At which biaxial strain in the (010) plane does the strain normal to the plane of Zn2CdTe2Se (Cm) come to 1.995 %, to within 0.200 %? This is answered here by r2SCAN calculations using the unnamed code. The available settings are restricted to -2.4, -1.2, +1.2 and +2.4 %.

Starting at +2.4 %, the calculation yields -1.700 %. A value that is too low has been obtained up to this point. Given that a crystal that is stretched in a plane usually gets thinner across it, the next run is made at +1.2 %. The result is -0.896 %. On a straight line through the last two results the target lies near -3.1 %. This is approximated by -2.4 %, which gives 2.067 %. Agreement with the target within the tolerance is reached, and the search is closed, three runs having been made.